Computational search for a given mean nearest-neighbour distance in crystals that contain antimony

The search concerns which of 14 crystals that contain antimony has a mean nearest-neighbour distance of 2.8383 Å to within 0.0300 Å. Candidates are evaluated one by one using PBE in Quantum ESPRESSO.

The following table gives the mean atomic mass of each candidate, which is known in advance.

```
candidate             structure  mean atomic mass (u)
YScSb4                     Amm2                   103
Ba6Na2BiSbO12               R-3                    63
SrZnSbF                  P4/nmm                    73
Al4SbAs3                   Amm2                    57
In2SbAs                    P4mm                   107
LiBeSb                 P6_3/mmc                    46
SrSbO3         cubic perovskite                    51
AlGaInSb3                  P3m1                    96
AlGa5Sb3P3                 P3m1                    69
KSbS2                      C2/c                    56
PbSbBrO2                   I4mm                    88
AlGaSbP                     R3m                    62
Pb2Sb2O7                  Fd-3m                    70
B4SbAs3                   P-43m                    49
```

The choice of candidates is guided by earlier results for crystals that contain antimony, in which those with a higher mean atomic mass mostly show a larger mean nearest-neighbour distance.

For PbSbBrO2, chosen as the starting candidate, the mean nearest-neighbour distance is found to be 2.4737 Å. The result lies below the target, and the next candidate is therefore In2SbAs, whose mean atomic mass is higher at 107 u. A value of 2.8545 Å is obtained. This crystal is therefore the one sought, and the search was ended after two runs.